This section describes a search for the biaxial strain in the (0001) plane at which the calculated minimum direct gap of Hf3SnO8 (P3m1) equals 3.89 eV within 0.01 eV. All runs used LDA as implemented in SIESTA. Runs are available at 0, +0.5, +1 and +1.5 % and at no other settings.

The initial setting of 0 % results in 4.01 eV. Since the first run was made at an extreme setting and the value obtained was too high, the remaining settings all lie on one side. Of these, +1 % is the next, and it gives 3.94 eV. The last two values, joined by a straight line, point to about +1.71 %. Since +1.5 % is the closest available setting, it was used next and gives 3.89 eV. This lies within the tolerance, and the search ends here.